**Finding the share of Ni replaced by Pt that gives FeNi (R-3m) a chosen volume per atom**

The task is to find the share of Ni replaced by Pt at which FeNi (R-3m) has a volume per atom of 14.01 Å³, to within 0.10 Å³. The calculations use PET-OMat-S in UPET 0.3.1. Only the following settings are available for runs: 0, 33.3, 66.7 and 100 %.

Starting at 66.7 %, we find 13.18 Å³. We are below the target and do not yet know in which direction the value rises, so a second run is made at 100 %. It yields 14.06 Å³. This result is close enough to the target of 14.01 Å³, and we stop here after two runs. If we interpolate between the runs, we find that 14.01 Å³ itself would be reached near 98.1 %.